Using r2SCAN in VASP, we determine the pressure at which K2TeOF4 (Cmcm) attains a density of 4.93 g/cm³, to within 0.07 g/cm³. We compute this quantity only at 0, 5, 10 and 20 GPa.

The search begins at 0 GPa, which yields 3.57 g/cm³.
So far the value is too low. The known trend that pressure raises the density points toward 10 GPa, and the run there produces 4.43 g/cm³.
A straight line through the last two runs reaches the target at about 15.8 GPa. The nearest available setting, 20 GPa, gives 4.93 g/cm³.
We reach the target at 20 GPa, where the calculation gives 4.93 g/cm³.